The target is a mean nearest-neighbour distance of 2.5769 Å for Fe2Co2NiPd3 (P2/m), with a tolerance of 0.0010 Å. The setting varied is the biaxial strain in the (001) plane. Each run uses PW91 in SIESTA. Calculations could be carried out at -1.6, -0.8, 0, +0.8 and +1.6 % and at no other settings.

Run one is at 0 %, with a result of 2.5798 Å.

The result so far is too high. It is known that stretching a crystal usually moves its atoms apart. The next run therefore uses -1.6 %. It gives 2.5697 Å.

Fitting a straight line to the last two runs points to about -0.46 %. We take -0.8 % as the nearest option. The result is 2.5743 Å.

Between -0.8 % and 0 % there is no further setting to try. The target of 2.5769 Å falls between their results, yet neither is close enough. Of the two, -0.8 % comes closest with 2.5743 Å. A straight line through both results crosses the target at roughly -0.42 %.

The following table repeats each run from the text above in sequence.

\begin{tabular}{lr}
\hline
strain (\%) & mean nearest-neighbour distance (Å) \\
\hline
0 & 2.5798 \\
-1.6 & 2.5697 \\
-0.8 & 2.5743 \\
\hline
\end{tabular}